Which strain along [111] under uniaxial stress gives Si3SnC4 (P-43m) the wanted mean nearest-neighbour distance

At which strain along [111] under uniaxial stress does Si3SnC4 (P-43m) have a mean nearest-neighbour distance of 1.932 Å, within 0.001 Å? The calculations below, done with PBE in ABINIT, answer this. The available settings for runs are -1.6, -0.8, 0, +0.8 and +1.6 %, and no others.

At 0 %, the first run gives 1.951 Å.

The value so far is too high. Since stretching a crystal usually moves its atoms apart, the next run was -1.6 %, which gave 1.933 Å.

This lies within the tolerance of the target, which ends the search.